# Crystals that contain hafnium screened for mean nearest-neighbour distance

Among 11 crystals that contain hafnium, I searched for one with a mean nearest-neighbour distance of 2.037 Å, within 0.030 Å. The calculations used PBE in VASP, one candidate per run.

Each candidate's mean atomic mass is already available. I list them below.

| candidate | structure | mean atomic mass (u) |
|---|---|---|
| MgHfO3 | I4/mcm | 50.16 |
| HfTa3C2O2 | P3m1 | 97.17 |
| HfTi3N4 | Pm-3m | 47.26 |
| HfGeO4 | F-43m | 52.52 |
| NaLaHf2O6 | Fm-3m | 61.49 |
| CaZrHfPbO6 | R3m | 61.30 |
| Hf2TiTaO8 | P-4m2 | 59.48 |
| Y2Zr3Hf2Ti | Fmm2 | 107.04 |
| ZrHf3S8 | Immm | 73.60 |
| HfFe2 | cubic Laves | 96.73 |
| Hf4AlGa | I422 | 135.11 |

Among crystals that contain hafnium, a higher mean atomic mass mostly goes with a larger mean nearest-neighbour distance. That is what earlier results show. It guided my choice here. I started with HfFe2, which gives 2.610 Å. Too high, so I picked HfGeO4, whose mean atomic mass is lower at 52.52 u. Its result is 1.798 Å. Joining the last two results with a straight line, the target falls at a mean atomic mass of about 65.53 u. Of the remaining crystals, NaLaHf2O6 is closest, at 61.49 u. It gives 2.223 Å. The last two results, on a straight line, reach the target at a mean atomic mass near 57.56 u. Among the candidates left, Hf2TiTaO8 is nearest with 59.48 u. It comes out at 2.022 Å. This is the one. The search among the crystals stops here.